Here the aim is to find, among 11 crystals that contain gallium, one with a minimum direct gap of 4.55 eV, within 0.10 eV. The calculations use PBE in the unnamed plane-wave code and cover one candidate at a time. Earlier calculations give the formation energy for every candidate. They are listed below.

| candidate | formation energy (eV/atom) |
|---|---|
| Ga3InP4 (Cm) | -0.353 |
| Ga7As6P (R3m) | -0.357 |
| AlGaBAs3 (P3m1) | -0.093 |
| ScAlGaBiO6 (R3) | -2.286 |
| Al2GaAsP2 (Imm2) | -0.524 |
| AlGaO3 (R3c) | -2.382 |
| AlGaAg2Se4 (I-4) | -0.536 |
| Zn2Al3GaO8 (Cm) | -2.267 |
| Sc2AlGaO6 (R3) | -2.911 |
| Y4AlGaN6 (Cm) | -1.224 |
| Al2Ga2AsP3 (Amm2) | -0.497 |

Earlier work on crystals that contain gallium gives a rule. A higher formation energy mostly means a smaller minimum direct gap. The search follows this rule.

The search begins with Al2GaAsP2, which gives 1.60 eV.

This lies below the target. A crystal with a lower formation energy is tried next: Sc2AlGaO6, at -2.911 eV/atom. The result is 4.54 eV.

This is the crystal that was looked for. The search ends here.